The task is to find, among 13 crystals of space group Pmmm, one with a density of states near the Fermi level of 0.54 states/eV per atom ± 0.01 states/eV per atom. Candidates are calculated one after another with r2SCAN+rVV10 in VASP 6.6.1. Before these calculations, the crystal structures had been relaxed with PBEsol.

The following table lists the candidates with their mean atomic mass, which is known beforehand.

| candidate | mean atomic mass (u) |
|---|---|
| Ti2NClF2 | 30.53 |
| AlCo2Pt | 84.98 |
| HfNbSi2 | 81.89 |
| CoNiMo2 | 77.38 |
| TiAlCoPt | 82.22 |
| HfTi2NbSi4 | 59.93 |
| SrCaCo2O5 | 36.17 |
| Mn2AlCu | 50.10 |
| TiNbSiGe | 60.37 |
| Fe2CoNi | 57.33 |
| ZrNbSi2 | 60.08 |
| Ti4CN3 | 30.69 |
| ZrTi2TaSi4 | 60.03 |

In earlier results for crystals of space group Pmmm, those with a higher mean atomic mass mostly also had a higher density of states near the Fermi level. This trend is used to decide which candidate to try next.

The first run is for Ti2NClF2 and gives 0.40 states/eV per atom.

The result lies below the target, which points to a higher mean atomic mass. The next candidate is Mn2AlCu, with 50.10 u, and it gives 0.61 states/eV per atom.

The result lies above the target, which points to a lower mean atomic mass. The next candidate is SrCaCo2O5, with 36.17 u, and it gives 0.43 states/eV per atom.

The search ends here without a match. From the results so far and the rule that guided the search, the wanted crystal should have a mean atomic mass between 36.17 u and 50.10 u, but none of the untried candidates falls in that range. The closest result was that of Mn2AlCu, with 0.61 states/eV per atom.